Using PET-OMat-S in UPET, we calculate the mean nearest-neighbour distance of NiCu (C2/m) at several values of the thickness of a film with (100) faces until it reaches 2.4622 Å, within 0.0009 Å. Here the available settings are 4, 8.1, 12.1 and 16.2 Å, and results exist for no others.

The search opens with a run at 8.1 Å, which gives 2.4554 Å. The value is below the target, but one run alone does not show the direction, so we try 4 Å next and obtain 2.4420 Å. The direction was wrong. Going to the other side, to 16.2 Å, yields 2.4625 Å. The result agrees with 2.4622 Å to within the tolerance, and no further runs are needed.